Suppose we want the mean nearest-neighbour distance of SiGe2SnO8 (Imm2) to be 1.83 Å, give or take 0.01 Å. What biaxial strain in the (100) plane is needed? Calculations with rigid-ion Morse, using LAMMPS 22 Jul 2025, will tell us. You cannot pick any setting you like, though. A run can be carried out at -1.5, 0, +1.5 and +3 % only.

Starting at +3 %, we obtain 1.81 Å.

Our first run sat at one end of the range of settings, and the value it gave was too low. The only way forward is towards the other end, so we try +1.5 % next and obtain 1.83 Å. That is close enough to the target of 1.83 Å, and we can stop.